Among 15 crystals that contain indium, one with a density of 4.27 g/cm³, within 0.30 g/cm³, is sought. Candidates are calculated one at a time with r2SCAN in VASP.

The mean atomic mass of each candidate is already known:

```
candidate  structure  mean atomic mass (u)
AlIn2SbN2       Imm2                 67.73
InSb       NiAs type                118.29
ZrInFeCo       F-43m                 80.21
KIn2MoF6       Fm-3m                 47.87
InAgAu2Sb       P3m1                147.68
Al5InAs6          Pm                 58.27
Al2InSbP2       Imm2                 58.75
InAg            P3m1                111.34
GaIn3H12        R-3m                 26.64
In5Sb3P2        Imm2                100.13
ZnAlInO4        Imma                 38.74
InCuAg          I4mm                 95.41
YAlGaInN4         Cm                 44.56
InTe            Immm                121.21
Al5InP6         P31m                 36.30
```

In earlier results for crystals that contain indium, the density is mostly higher where the mean atomic mass is higher. Candidates are chosen accordingly. InAg comes first and gives 8.75 g/cm³. Too high, hence a lower mean atomic mass. KIn2MoF6, at 47.87 u, gives 4.30 g/cm³. The value falls inside the tolerance, so the search stops with this crystal.